Question: at which share of N replaced by C does the volume per atom of Ta2N (P-31m) reach 13.12 Å³, within 0.02 Å³? Answered by calculations with PBEsol in VASP. Runs can be set up at 0, 33.3, 66.7 and 100 %. Intermediate settings are not possible.

At 100 % the first run gives 13.61 Å³. The starting setting was the end of the available range, and its value was too high. The search can move in one direction only. Next: 33.3 %, giving 13.25 Å³. A straight line through the last two runs reaches the target at about 9 %. Nearest available setting 0 %: 13.12 Å³. That meets the target 13.12 Å³ within tolerance. Search stopped after three runs.

Each of the runs above appears in the following table, earliest first.

| share replaced (%) | volume per atom (Å³) |
|---|---|
| 100 | 13.61 |
| 33.3 | 13.25 |
| 0 | 13.12 |